For LiZnPS4 (I-4), the biaxial strain in the (001) plane is to be found at which the minimum direct gap comes to 2.67 eV ± 0.01 eV. Each setting is calculated with LDA in ABINIT 10.8.3. The geometries come from a prior relaxation with PBEsol, a method other than the one used for the properties. We can perform runs at -4.5, -3, -1.5 and 0 %, but at no other settings.

Starting at 0 %, the result is 2.92 eV.

The value obtained at the extreme setting used first is too high. This leaves only the settings on one side to be examined, beginning with -3 %, for which the calculation gives 2.75 eV.

Assuming a straight-line dependence through the last two runs, the target would be met at about -4.4 %. At -4.5 %, the nearest available setting, the result is 2.67 eV.

This value satisfies the tolerance, so the protocol stops at this point.

The table below lists all runs described above, in the order in which they were carried out.

| strain (%) | minimum direct gap (eV) |
|---|---|
| 0 | 2.92 |
| -3 | 2.75 |
| -4.5 | 2.67 |